Calculations with mBJ, run in VASP, were used to find the biaxial strain in the (11-20) plane that brings the minimum direct gap of Si (P6_3/mmc) to 1.409 eV, allowing a deviation of 0.030 eV. The crystal structures used here had been relaxed beforehand with r2SCAN. For this question the available runs cover -3.6, -2.4, -1.2 and 0 % only.

Starting at 0 %, the calculation gives 1.739 eV. Too high at the extreme setting, so the next run moves inward. At −2.4 % the result is 1.408 eV. With this the result falls inside the tolerance, so no further runs are needed. If one interpolates between the runs, the point where the value is exactly 1.409 eV lies near −2.39 %.